This record follows a search through 9 crystals that contain tin for an effective hole mass of 1.47 mₑ, within 0.07 mₑ. Each candidate is calculated in turn with revPBE, using SIESTA 5.4.2. Before these calculations, all structures had been relaxed with PBE.

We already have the band gap of every candidate from earlier calculations. These values are:

| candidate | structure | band gap (eV) |
|---|---|---|
| Si7SnC8 | P3m1 | 0.91 |
| ZrHfSn2O8 | I-4 | 3.00 |
| ZrHf2SnO8 | I-42m | 3.62 |
| MgZnSn2O6 | R3 | 1.92 |
| SrSn2PbO6 | I-42m | 1.28 |
| TiSnPb2O6 | Pmm2 | 1.77 |
| SnC | P3m1 | 0.89 |
| SnO2 | rutile | 0.58 |
| Si4SnC5 | Imm2 | 0.91 |

The choice is guided by what earlier results show for crystals that contain tin: where the band gap is larger, the effective hole mass is mostly larger as well.

The first candidate is ZrHfSn2O8, whose effective hole mass comes out at 2.22 mₑ. The result lies above the target, so the search moves to a smaller band gap. MgZnSn2O6, at 1.92 eV, gives 2.37 mₑ. This did not go as the rule of thumb suggested: MgZnSn2O6 is further from the target. The band gap is only part of the picture, so we continue. Since the result exceeds the target, the next choice is SnO2, whose band gap of 0.58 eV is smaller. It yields 1.48 mₑ. This is the crystal we were looking for, and the search ends here.